Matching a set density within crystals that contain oxygen

Question: which of 12 crystals that contain oxygen has a density of 4.94 g/cm³, within 0.20 g/cm³? We calculate the density with rVV10 in VASP 6.6.1, one candidate at a time.

Each candidate with its mean atomic mass, which we already have:

| candidate | structure | mean atomic mass (u) |
|---|---|---|
| Nb2SO3 | Pm | 44.31 |
| BaSnO3 | cubic perovskite | 60.81 |
| ZrHfPb2O6 | P4mm | 78.01 |
| Si2CO6 | C2 | 18.24 |
| ZnPb3O4 | P4/mmm | 93.87 |
| SrCaHfAlO6 | F-43m | 42.92 |
| Pb2SO | P-4m2 | 115.61 |
| SnO | Pmn2_1 | 67.35 |
| TiClO | Pmmn | 33.11 |
| H5C5N3O | P-1 | 8.79 |
| HfNiPbO4 | I4mm | 72.63 |
| MgSnO3 | I4/mcm | 38.20 |

Among crystals that contain oxygen, a higher mean atomic mass has mostly gone with a higher density in earlier results, so the search uses that.

The first crystal calculated is HfNiPbO4. Result: 9.20 g/cm³. Since that is too high, we pick a crystal with a lower mean atomic mass, namely Si2CO6 at 18.24 u. It gives 2.91 g/cm³. Join the last two results with a straight line and the target falls at a mean atomic mass near 35.79 u. We take MgSnO3, with 38.20 u, and get 5.14 g/cm³. So this is the crystal we were looking for.